Calculations with PBE in Quantum ESPRESSO 7.5 are used to find the pressure at which SrCaTi2O6 (P4/mmm) attains a mean nearest-neighbour distance of 2.082 Å, to within 0.001 Å. Runs can be carried out at 0, 2.5, 5 and 7.5 GPa, and at no other setting.

Starting at 0 GPa, the calculation returns 2.109 Å. It is known that pressure usually brings the atoms closer together. As the result so far is too high, the search moves to 2.5 GPa, where the value is 2.099 Å. A linear estimate from the last two results places the target near 6.8 GPa. The closest setting available, 7.5 GPa, yields 2.082 Å. This value lies within the tolerance of the target, so the search stops here.

The following table gives all runs in the order in which they were carried out.

| pressure (GPa) | mean nearest-neighbour distance (Å) |
|---|---|
| 0 | 2.109 |
| 2.5 | 2.099 |
| 7.5 | 2.082 |